Finding the pressure that gives LaS (rock salt) the wanted volume per atom

To find the pressure that brings the volume per atom of LaS (rock salt) to 23.4 Å³, within a tolerance of 0.1 Å³, a sequence of PBEsol calculations was run with VASP 6.6.1. It should be kept in mind that the available settings are limited to 0, 1.5, 3, 4.5 and 6 GPa.

Starting at 0 GPa, one obtains 24.4 Å³.

The result so far was too high, and since pressure lowers the volume per atom, the next run used 3 GPa, which gave 23.7 Å³.

Drawing a straight line through the last two points suggests roughly 4.3 GPa, so the run is made at the nearest setting, 4.5 GPa, which yields 23.4 Å³.

The result is therefore close enough to the target, and the search concluded after three runs.

Taken together, these calculations are summarized below in the order in which they were made.

```
pressure (GPa)  volume per atom (Å³)
0                               24.4
3                               23.7
4.5                             23.4
```